The task is to find the biaxial strain in the (001) plane at which the volume per atom of Ni3Sn4 (C2/m) reaches 17.526 Å³, within 0.010 Å³. PET-OMAD-S calculations in UPET 0.3.1 provide the answer. The setup permits calculations at -0.5, 0, +0.5 and +1 % and at no other settings.

A first calculation at 0 % returns 17.444 Å³.

The current result is too low, and stretching a crystal usually gives it more volume. The search therefore tries +0.5 % next and obtains 17.526 Å³.

This is close enough to 17.526 Å³ to meet the tolerance, so no further runs follow.